The search covers 8 crystals that contain germanium, with a target density of 5.60 g/cm³ and a tolerance of 0.20 g/cm³. The density of one candidate at a time is calculated with r2SCAN in VASP. Each candidate is listed below with its mean atomic mass, which is already known.

| candidate | structure | mean atomic mass (u) |
|---|---|---|
| NiGe | CsCl type | 65.66 |
| CdGeAs2 | P-4m2 | 83.72 |
| GeSn2 | P3m1 | 103.35 |
| PtGe | CsCl type | 133.86 |
| Be2Ge | antifluorite | 30.22 |
| GeSb4Te7 | P-3m1 | 121.07 |
| NaGeSe | P4/nmm | 58.20 |
| GeSe | Pnma | 75.80 |

Among crystals that contain germanium, those with a higher mean atomic mass have mostly had a higher density in earlier results, and the search uses this as a guide. The first candidate is NaGeSe, with a calculated density of 4.36 g/cm³. Too low. Moving to a higher mean atomic mass, the next candidate is GeSe (75.80 u), with a result of 5.08 g/cm³. A linear estimate based on the last two results points to a mean atomic mass of about 88.51 u, and CdGeAs2, the nearest remaining candidate at 83.72 u, yields 5.46 g/cm³. This matches the target within the tolerance, so this crystal is the one sought.